# Which biaxial strain in the (001) plane gives the target mean nearest-neighbour distance for Y2ZnPt (P4/mmm)

The question was at which biaxial strain in the (001) plane the mean nearest-neighbour distance of Y2ZnPt (P4/mmm) reached 3.059 Å, within 0.001 Å. I answered it with calculations using SevenNet-l3i5 in SevenNet. Only the settings -0.5, 0, +0.5 and +1 % were available for runs, so I could not check anything in between.

At 0 %, the first result was 3.056 Å. Since stretching a crystal usually moves its atoms apart and the current value was too low, the next run went to +1 %. That run gave 3.063 Å. A linear estimate from the previous two points gave about +0.43 %. I ran the nearest available setting, +0.5 %, which gave 3.059 Å. Since that was close enough to 3.059 Å, no further runs were needed.